From a set of 16 crystals that contain tin, a crystal with a minimum direct gap of 0.87 eV, within 0.20 eV, is to be found. For this, r2SCAN calculations in VASP are carried out on one candidate after another.

The mean atomic mass is already known for each candidate and is listed in the following table.

```json
[
  {"candidate": "WSnO5", "structure": "Pm", "mean atomic mass (u)": 55},
  {"candidate": "Li8TiSnO8", "structure": "Amm2", "mean atomic mass (u)": 19},
  {"candidate": "HfSnO4", "structure": "C2/m", "mean atomic mass (u)": 60},
  {"candidate": "Ge3Sn2Te4Se", "structure": "Cm", "mean atomic mass (u)": 104},
  {"candidate": "Ca2SnO4", "structure": "I4/mmm", "mean atomic mass (u)": 38},
  {"candidate": "MgSnO3", "structure": "cubic perovskite", "mean atomic mass (u)": 38},
  {"candidate": "Ge3SnO8", "structure": "C2/m", "mean atomic mass (u)": 39},
  {"candidate": "Ge2SnC3", "structure": "P3m1", "mean atomic mass (u)": 50},
  {"candidate": "SnO2", "structure": "I-42d", "mean atomic mass (u)": 50},
  {"candidate": "WSiSn2O8", "structure": "R3m", "mean atomic mass (u)": 48},
  {"candidate": "Ge3Sn3N8", "structure": "C2", "mean atomic mass (u)": 49},
  {"candidate": "GeSnTe2", "structure": "R-3m", "mean atomic mass (u)": 112},
  {"candidate": "MgSnO3", "structure": "R32", "mean atomic mass (u)": 38},
  {"candidate": "MgSn2SeS2", "structure": "I4/mmm", "mean atomic mass (u)": 67},
  {"candidate": "Ge4Sn4Te7Se", "structure": "Cm", "mean atomic mass (u)": 109},
  {"candidate": "CdGe2SnN4", "structure": "Cm", "mean atomic mass (u)": 54}
]
```

Earlier results for crystals that contain tin show that those with a higher mean atomic mass mostly have a smaller minimum direct gap. This guides the choice of candidates.

Beginning with SnO2, the calculation yields a minimum direct gap of 2.94 eV. To bring the result down, a candidate with a higher mean atomic mass is needed. The next calculation is for Ge3Sn2Te4Se, with a mean atomic mass of 104 u, and gives 0.32 eV. This is below the target, so a crystal with a lower mean atomic mass is taken next. The choice is HfSnO4, whose mean atomic mass is 60 u, and it gives 3.83 eV. This is above the target, so a crystal with a higher mean atomic mass is taken next. The choice is MgSn2SeS2, whose mean atomic mass is 67 u, and it gives 0.96 eV. The crystal thus meets the target of 0.87 eV, and the search concludes.